## Adjustment of pressure to obtain a prescribed lattice parameter a for Zr3Ni3Sb4 (I-43d)

The target is a lattice parameter a of 8.962 Å for Zr3Ni3Sb4 (I-43d), with an accepted deviation of 0.007 Å. The required pressure is found from a series of PBEsol calculations in the unnamed plane-wave code. No setting other than 0, 2.5, 5 and 7.5 GPa can be used in a run.

The first run is made at 0 GPa and gives 9.014 Å.
The value obtained so far is too high. Since pressure usually shortens the lattice parameters, the next run is made with 5 GPa, which gives 8.911 Å.
From a linear estimate based on the last two results, the target is expected near 2.5 GPa. The closest setting that can be used is 2.5 GPa, where 8.961 Å is obtained.
With this result inside the tolerance, the search is complete after three runs.